The task is to find, among 15 films that contain aluminium, a crystal with an ionisation energy of 7.3 eV to within 0.1 eV. Each candidate is calculated in turn with LDA in CP2K. Before these calculations, the structures had been relaxed with PBE. For each candidate, the band gap has already been calculated, and these values are collected in the following table.

| candidate | crystal structure | film | band gap (eV) |
|---|---|---|---|
| Al2GaAs2N(100) | Imm2 | 5.7 Å | 0.6 |
| YScAlN3(100) | C2/m | 14.4 Å | 0.9 |
| AlGaIn2N4(11-20) | P3m1 | 8.4 Å | 0.7 |
| NaAlAsI(110) | Fmmm | 5.9 Å | 0.7 |
| AlGaInBSb4(010) | Cm | 4.3 Å | 1.1 |
| LaAl2BiO6(100) | I-42m | 5.4 Å | 3.1 |
| Al2GaIn2Sb5(100) | Imm2 | 9.1 Å | 0.8 |
| Al2Ga2PN3(11-20) | P3m1 | 6.6 Å | 1.2 |
| AlGaIn3As3N2(010) | Cm | 7.8 Å | 0.7 |
| Al2GaInN4(11-20) | P3m1 | 8.1 Å | 1.3 |
| Al2Ga2SbAs3(11-20) | R3m | 6.2 Å | 0.3 |
| Al3In3Sb2AsP3(10-10) | P31m | 12.6 Å | 0.6 |
| Al2Ga3Sb3As2(11-20) | R3m | 4.3 Å | 1.3 |
| Al2O3(0001) | R-3c | 6.6 Å | 4.9 |
| Al2SbP(11-20) | R3m | 4.1 Å | 1.8 |

The choice of candidates was guided by earlier results for films that contain aluminium, in which a larger band gap mostly came with a higher ionisation energy.

We begin with Al2Ga3Sb3As2(11-20), which gives 5.2 eV.

This is too low, so a crystal with a larger band gap comes next: Al2O3(0001), whose band gap is 4.9 eV. It gives 7.3 eV.

Since this result lies within the tolerance, the crystal is the one sought, and no further candidates were needed.